## Finding the right biaxial strain in the (0001) plane for a chosen maximum zone-centre phonon frequency without LO shift in Ti (hcp)

At which biaxial strain in the (0001) plane does the maximum zone-centre phonon frequency without LO shift of Ti (hcp) reach 196.1 cm⁻¹, give or take 0.4 cm⁻¹? Calculations with PET-MAD-S 1.6 in UPET can answer that. Results can be obtained for 0, +0.8, +1.6 and +2.4 % and nothing in between.

A first calculation at 0 % yields 190.6 cm⁻¹. The opening run sat at one end of the range of settings, and its value was too low. With only one direction left to explore, we move to +1.6 %, which produces 196.2 cm⁻¹. That is close enough, and the search ends. If we interpolate between the runs, exactly 196.1 cm⁻¹ falls at about +1.571 %.